For InAs (wurtzite), which biaxial strain in the (10-10) plane gives a volume per atom of 28.969 Å³, to within 0.040 Å³? Calculations with HSE06, run in VASP, will tell us. Calculations are possible at -0.8, 0, +0.8 and +1.6 %, but not at any setting in between.

The first run, at 0 %, gives 28.414 Å³. The value so far is too low. Since stretching a crystal usually gives it more volume, the next setting should be +1.6 %, which gives 28.987 Å³. As this falls within the tolerance, we stop the search, having made two runs in total.